**Selection by elastic constant C13 from crystals that contain barium**

Candidates are taken from 10 crystals that contain barium and calculated one by one with UPET 0.3.1 at the PET-MAD-S 1.6 level, until one has an elastic constant C13 within 1 GPa of 53 GPa.

Values of the volume per atom, known from earlier calculations, are:

<table>
<tr><th>candidate</th><th>structure</th><th>volume per atom (Å³)</th></tr>
<tr><td>BaPH</td><td>R3m</td><td>24.5</td></tr>
<tr><td>Ba3TiMoO8</td><td>R3m</td><td>16.9</td></tr>
<tr><td>BaSrMg4P4</td><td>P-3m1</td><td>24.2</td></tr>
<tr><td>Ba3NiO4</td><td>I4/mmm</td><td>17.3</td></tr>
<tr><td>Ba2NbSbSe6</td><td>P-3m1</td><td>29.7</td></tr>
<tr><td>BaHfZn2</td><td>P4/mmm</td><td>23.7</td></tr>
<tr><td>BaCa2F6</td><td>P-3m1</td><td>15.6</td></tr>
<tr><td>BaSbH</td><td>R3m</td><td>30.3</td></tr>
<tr><td>BaAsH</td><td>R3m</td><td>26.0</td></tr>
<tr><td>BaMg2Pb</td><td>P4/mmm</td><td>32.0</td></tr>
</table>

Trend used for selection, valid for crystals that contain barium: a larger volume per atom usually goes with a lower elastic constant C13, according to earlier results.

BaSbH is calculated first. Result: 21 GPa. The result falls short of the target. The next choice, Ba3TiMoO8, has a smaller volume per atom of 16.9 Å³ and gives 52 GPa. This crystal is the one that was looked for.